## Screening crystals of space group P3m1 for a target band gap

A search was undertaken among 9 crystals of space group P3m1 for a band gap of 0.797 eV, within 0.100 eV. Candidates are treated individually, with WC in FLEUR. All calculations start from structures that had previously been relaxed with PBEsol. The known values of mean atomic mass for the candidates are collected in the table below.

| candidate | mean atomic mass (u) |
|---|---|
| CuIr | 128 |
| AlGaInP3 | 51 |
| AlBP2 | 25 |
| MgPb2SeS2 | 97 |
| CoNiPt | 104 |
| AuPd2Sn | 132 |
| InBN2 | 38 |
| LuYO3 | 62 |
| LuAlO3 | 50 |

Among crystals of space group P3m1, earlier results indicate that a higher mean atomic mass mostly goes with a smaller band gap. The selection of candidates is guided accordingly.

The first candidate is AlGaInP3, whose band gap comes out as 1.031 eV.

The last result is too high, so a crystal with a higher mean atomic mass was taken next: MgPb2SeS2, with a mean atomic mass of 97 u. It gave 0.877 eV.

This identifies the crystal sought, and no further candidates need to be examined.